Which of 12 crystals of four elements has a maximum zone-centre phonon frequency without LO shift of 1409.8 cm⁻¹, within 30.0 cm⁻¹? We answer this by calculating candidates one by one with PET-OMat-S in UPET. The mean atomic mass of each candidate is already known and is listed below.

```
candidate    structure  mean atomic mass (u)
Mn6Ni2CN        P4/mmm                    47
Ba2HfSe2S2      I4/mmm                    96
TiVCN             P3m1                    31
TaVMo2P4          Pmm2                    68
AlIn3Bi2Sb2         Cm                   129
AlGa5As5N           Pm                    64
KAlC2O6            R-3                    19
HfTaNbC3          I4mm                    81
Ta2Nb3MoC6        P3m1                    67
BaGaCuH6         F-43m                    31
CrW3CN3             Pm                    82
Al3Ga2As4P         R3m                    55
```

Since earlier results for crystals of four elements show that a higher mean atomic mass mostly goes with a lower maximum zone-centre phonon frequency without LO shift, this trend serves as a guide in the search.

We begin with TiVCN, which gives 727.2 cm⁻¹. The value lies below the target, so the next candidate should have a lower mean atomic mass. We choose KAlC2O6 (19 u) and obtain 1410.5 cm⁻¹. This is the crystal we wanted, and the search ended after two runs.